Search among crystals of space group R3m for a set maximum zone-centre phonon frequency without LO shift

This entry records a search among 13 crystals of space group R3m for one with a maximum zone-centre phonon frequency without LO shift of 186.2 cm⁻¹, within 20.0 cm⁻¹. Candidates are calculated one after another with PBE+D3, using CP2K. Earlier calculations give the following bulk modulus for the candidates:

```
candidate   bulk modulus (GPa)
BiSbTe2Se                25.57
SiGeSn2                  49.05
GaBSbAs                  75.55
InAlSb2                  45.62
Al2AsP                   76.80
HgPbSe2                  24.96
In2SeS                   28.30
Ga3In2As4P               60.23
Al2PN                   111.94
ZnGeN2                  144.84
BiSb3S6                  32.96
GaInS2                   31.79
GaBP2                   106.56
```

The choice is guided by earlier results for crystals of space group R3m: in these, the maximum zone-centre phonon frequency without LO shift is mostly higher where the bulk modulus is higher.

The first calculation, for Ga3In2As4P, gives a maximum zone-centre phonon frequency without LO shift of 346.0 cm⁻¹. This is too high, so a crystal with a lower bulk modulus is tried next: In2SeS, whose bulk modulus is 28.30 GPa. It gives 262.4 cm⁻¹. Too high, so HgPbSe2 is chosen next for its lower bulk modulus of 24.96 GPa. Its result is 172.4 cm⁻¹. That matches the target of 186.2 cm⁻¹, and the search stops after three runs.